A sequence of runs with PBEsol in VASP 6.6.1 is carried out to identify the pressure at which the lattice parameter a of SiO2 (P4_12_12) equals 4.9021 Å within 0.0200 Å. The settings considered here are restricted to 0, 1.5, 3 and 6 GPa.

An initial run is made at 0 GPa and results in 5.0469 Å. It is known that pressure usually shortens the lattice parameters. With the current value too high, the calculation was therefore repeated at 3 GPa, which yielded 4.8000 Å. A linear estimate from the last two runs places the target near 1.8 GPa. The closest setting available is 1.5 GPa, and it yields 4.8972 Å. The result is therefore sufficiently close to the target of 4.9021 Å, and no further runs were needed.